The question is at which strain along [111] under uniaxial stress the transverse strain of ZnS (zinc blende) reaches -0.182 %, within 0.030 %. Calculations with MACE-MPA-0 in MACE are used to answer it. No settings other than -1.5, -0.75, +0.75 and +1.5 % can be run.

The first setting tried is -0.75 %. It gives 0.174 %.

So far the value is too high. The relevant fact is that a crystal that is stretched in one direction usually shrinks across it. Accordingly, +1.5 % is tried next. Its result is -0.330 %.

The last two runs define a straight line that meets the target at roughly +0.84 %. The setting +0.75 % lies closest to this. It gives -0.166 %.

This result is within the tolerance. No further run is needed.